Question: what pressure gives SrHfO3 (R3m) a band gap of 5.637 eV, within 0.006 eV? Runs at several settings with G0W0@PBE in VASP 6.6.1 answer it. All structures used here come from an earlier relaxation with PBEsol. The available settings are 0, 5, 10 and 20 GPa. Runs at other values are not possible.

The first run, at 0 GPa, gives 5.512 eV. Next run: 5 GPa, which gives 5.541 eV. It was chosen because the first run used a setting at one end of the range and gave too low a value, so all remaining candidates lie on one side.

A linear estimate through the two latest runs points to about 21.6 GPa. Taking the nearest setting, 20 GPa, we obtain 5.640 eV. Since this lies within the tolerance, the setting is accepted and the search ends.